**Finding the pressure that gives LuNbO4 (P-4m2) a set density**

At which pressure does the density of LuNbO4 (P-4m2) come to 8.87 g/cm³, within 0.04 g/cm³? We find out with PBEsol in VASP 6.6.1. The runs exist for 0, 5, 10 and 20 GPa, and for no other settings.

At 0 GPa the calculation gives 8.47 g/cm³. Our current result is too low. Because pressure raises the density, we choose 10 GPa next. That run gives 8.88 g/cm³. That is close enough to 8.87 g/cm³, and we stop here after two runs. Interpolation between the runs puts exactly 8.87 g/cm³ at about 9.76 GPa.